The density of Co2RhIr (Cm) should come to 14.269 g/cm³, within 0.010 g/cm³. The question is which strain along [010] under uniaxial stress achieves this, and PBEsol calculations in VASP settle it. The calculations could be run only at -2, -1, 0, +1 and +2 %.

A first run at 0 % returns 14.196 g/cm³. The result is too low. Basic physics says that stretching a crystal usually lowers its density. This makes -2 % the sensible next setting. It returns 14.349 g/cm³. By a linear estimate, the target lies near -1.0 %. The next run uses the closest setting, -1 %. It returns 14.271 g/cm³. That counts as a match for 14.269 g/cm³. The search stops after three runs.